The aim of this search is to find the pressure at which the volume per atom of MgO (rock salt) reaches 9.21 Å³, within 0.02 Å³. Each run is a PET-OMAD-S calculation in UPET. No run can be made at settings other than 0, 3, 6 and 9 GPa.

The first run, at 0 GPa, gives 9.38 Å³. The next setting follows from the fact that pressure lowers the volume per atom. Since the value so far is too high, the run is made at 6 GPa, and the result is 9.06 Å³.

A linear estimate from the last two results places the target near 3.2 GPa. The next run is therefore at 3 GPa, the closest setting available, and it gives 9.22 Å³. The search is complete after three runs, because this value is within the tolerance.